The question is which of 13 crystals that contain gallium has a band gap of 3.0 eV to within 0.1 eV. The band gap is obtained candidate by candidate from r2SCAN calculations in the unnamed plane-wave code. The geometries were taken from an earlier relaxation with PBEsol, a method different from the one used here. The mean atomic mass is already known for every candidate and is listed below:

| candidate | mean atomic mass (u) |
|---|---|
| Y2AlGaPd8 (Cmmm) | 93.82 |
| AlGaAsN (Pmm2) | 46.41 |
| Ga4As2PN (R3m) | 59.21 |
| ScAl2Ga3N6 (P3m1) | 32.68 |
| GaAlN2 (P3m1) | 31.18 |
| AlGa2BP4 (P3m1) | 37.64 |
| Ga9Pb (C2) | 83.47 |
| AlGaAsP (R3m) | 50.65 |
| AlGa2In3AsN5 (P3m1) | 54.65 |
| Lu4AlGaIn4N10 (Pm) | 69.80 |
| Y3ScGa2N6 (Cm) | 44.60 |
| Ga3SbAsP (P3m1) | 72.80 |
| Ga3AlAs4 (R3m) | 66.98 |

Since earlier results for crystals that contain gallium show that a higher mean atomic mass mostly comes with a smaller band gap, we choose the next candidate with this in mind. For the first candidate, AlGa2In3AsN5, the calculation gives 0.0 eV. The result is too low, so we pick GaAlN2, which has a lower mean atomic mass of 31.18 u. Its calculation gives 3.2 eV. Drawing a straight line through the last two results, we expect the target near a mean atomic mass of 32.65 u. The closest remaining candidate is ScAl2Ga3N6 (32.68 u), which yields 3.1 eV. This crystal satisfies the target of 3.0 eV, which ends the search.